For VReS4 (single layer), the goal is a minimum direct gap of 1.53 eV, with a tolerance of 0.03 eV. The setting to vary is the biaxial strain in its plane, and each run is a GLLB-SC calculation in GPAW. All geometries had first been relaxed with r2SCAN, a different method from the one used here. The available runs cover -2, -1, 0, +1 and +2 % and nothing in between.

The first run, at 0 %, gives 1.73 eV.

The value is above the target. One point gives no direction, so we try -1 % next and get 1.88 eV.

A linear estimate from the last two results points to about +1.3 %. We run the nearest available setting, +1 %, and get 1.58 eV.

The value moved toward the target without reaching it. Going further on, to +2 %, gives 1.45 eV.

Between +1 % and +2 %, neighbours among the available settings, the results bracket the target of 1.53 eV without either landing inside the tolerance. +1 % comes closest, at 1.58 eV. Linear interpolation places the target at about +1.4 %.